From 13 crystals that contain silicon, a crystal is to be identified whose density of states near the Fermi level is 0.349 states/eV per atom, within 0.020 states/eV per atom. The density of states near the Fermi level is obtained one candidate at a time from rev-vdW-DF2 calculations in VASP.

The mean nearest-neighbour distance of each candidate is known from earlier calculations and is listed below.

| candidate | structure | mean nearest-neighbour distance (Å) |
|---|---|---|
| Si3SnPbC3 | P3m1 | 2.064 |
| SiTe3O | Cm | 2.436 |
| MnSiF6 | P4/mmm | 1.802 |
| TiSiC2 | P-6m2 | 1.917 |
| SiSeBr2 | C2/m | 2.357 |
| SiSnC2 | R3m | 1.823 |
| Si2Ge2SnC | P3m1 | 2.242 |
| ZrNb2PdSi4 | Pm | 2.499 |
| Si3GeSnC3 | R3m | 2.011 |
| Si2Sn3C3 | P3m1 | 2.003 |
| WSi2 | I4/mmm | 2.607 |
| HfSi2 | I4/mmm | 2.683 |
| Ti2Si3Sn2C3 | P3m1 | 2.112 |

Since earlier results for crystals that contain silicon show that a larger mean nearest-neighbour distance mostly accompanies a higher density of states near the Fermi level, this relation serves as a guide in choosing among the candidates.

1. The first crystal calculated is SiSeBr2, with a result of 0.250 states/eV per atom.
2. To raise the result, the search moves to a larger mean nearest-neighbour distance: SiTe3O, with 2.436 Å, gives 0.316 states/eV per atom.
3. The last two results, joined by a straight line, point to a mean nearest-neighbour distance of about 2.475 Å. The nearest candidate left is ZrNb2PdSi4 (2.499 Å), which gives 0.548 states/eV per atom.

Since the required mean nearest-neighbour distance should lie between 2.436 Å and 2.499 Å, as the results and the guiding rule indicate, and since no untried candidate has a mean nearest-neighbour distance in that interval, the search closes without a result. The closest value found was SiTe3O's, 0.316 states/eV per atom.